## Share of Te replaced by Se required for a given density of AgTe3 (Im-3m)

This memo describes a search for the share of Te replaced by Se at which AgTe3 (Im-3m) has a density of 7.023 g/cm³, with a tolerance of 0.020 g/cm³. The calculations use PBE in VASP. Calculations are available only at the following settings: 0, 33.3, 66.7 and 100 %.

A first calculation at 33.3 % yields 6.953 g/cm³. Since the result falls short of the target and the direction is not yet known, a further run is made at 66.7 %, giving 6.814 g/cm³.

The previous change moved away from the target. A run on the other side, at 0 %, gives 7.033 g/cm³. This is within tolerance. The setting 0 %, giving 7.033 g/cm³, is therefore accepted after three runs.